**Which pressure gives Co2Sn3Pb (Fmm2) the wanted mean nearest-neighbour distance**

The mean nearest-neighbour distance of Co2Sn3Pb (Fmm2) depends on the pressure. Which pressure gives 2.708 Å, within 0.003 Å? r2SCAN calculations in the unnamed plane-wave code are used to find out. Runs are available only at 0, 2, 4, 6 and 8 GPa.

First run: 8 GPa, giving 2.671 Å. Current value: too low. It is known that pressure usually brings the atoms closer together. That points to 4 GPa, which gives 2.695 Å.

A straight line through the two latest runs meets the target at about 1.8 GPa. At 2 GPa, the nearest setting, the run gives 2.709 Å. That is close enough to 2.708 Å. Search done after three runs.